# Selecting from crystals of space group C2 by longitudinal speed of sound

We have 10 crystals of space group C2 and want one with a longitudinal speed of sound of 3.559 km/s, within 0.060 km/s. The longitudinal speed of sound is calculated for one candidate at a time, with EAM using LAMMPS. The following table shows the volume per atom of the candidates, as found in earlier calculations.

```
candidate   volume per atom (Å³)
CoNi3Pd2                   12.53
Co3NiCu4                   11.41
W3Mo5                      15.77
FeNi2Pd2Pt                 12.93
Co4Ag                      12.45
CoNiCu                     11.26
AgAu2Pt3                   15.62
Pd7PtMo4                   15.72
Ag3Au2Pt                   16.21
Pd3Pt5Mo4                  15.44
```

For crystals of space group C2, a larger volume per atom has mostly gone together with a lower longitudinal speed of sound in earlier results. We use this to decide which candidate to try.

For the first candidate, AgAu2Pt3, the longitudinal speed of sound is 3.788 km/s. This is above the target. A larger volume per atom should help. Ag3Au2Pt has a volume per atom of 16.21 Å³, and its result is 3.578 km/s. With this result the search ends: this crystal is the one that was looked for.